# The biaxial strain in the (0001) plane at which SiO2 (P3_121) reaches a target band gap

We look for the biaxial strain in the (0001) plane at which the band gap of SiO2 (P3_121) reaches 5.56 eV within 0.01 eV, and answer this with PBEsol calculations in VASP. The available settings are -1.5, 0, +1.5 and +3 %, and no others.

At 0 %, the first run yields 5.70 eV.

To find the direction from a value that is too high, we add a run at -1.5 %, which yields 5.77 eV.

From a linear estimate through the last two runs, the target lies at about +3.0 %. The closest setting we can use is +3 %, which gives 5.55 eV.

The value falls within the tolerance, and the search concludes here.